Here is our question. Which of 11 films that contain silicon has a work function of 4.845 eV, within 0.040 eV? We calculate the work function for one candidate at a time, using PBEsol in VASP.

Here is a table of the mean nearest-neighbour distance for all candidates. The values come from earlier calculations.

| candidate | crystal structure | film | mean nearest-neighbour distance (Å) |
|---|---|---|---|
| HfPdSi(001) | Pnma | 11.3 Å | 2.547 |
| VWSi4(010) | Cmmm | 3.9 Å | 2.468 |
| TiNiSi2(100) | Pmn2_1 | 7.6 Å | 2.379 |
| FeCoSi4(110) | – | 8 Å, Co at the surface | 2.292 |
| Ta2Si3Ge(010) | Amm2 | 7.0 Å | 2.637 |
| CdCoIrSi(110) | P4mm | 4.0 Å | 2.401 |
| Pd2Si(10-10) | P-62m | 16.8 Å | 2.427 |
| WMoSi4(010) | Cmmm | 7.8 Å | 2.525 |
| Hf2Ni3Pt3Si3Ge(110) | – | 7 Å, Hf at the surface | 2.349 |
| CoNiMoSi3(11-20) | R3m | 3.8 Å | 2.278 |
| NiSi(100) | Pnma | 5.1 Å | 2.259 |

Earlier results for films that contain silicon show a trend. Those with a larger mean nearest-neighbour distance mostly have a smaller work function. We use this to guide our choice.

The first candidate is NiSi(100). Its work function comes out as 4.918 eV. The value lies above the target. The next candidate should have a larger mean nearest-neighbour distance. CoNiMoSi3(11-20) has 2.278 Å, and it gives 4.867 eV. This crystal is the one we wanted. The search ends after two runs.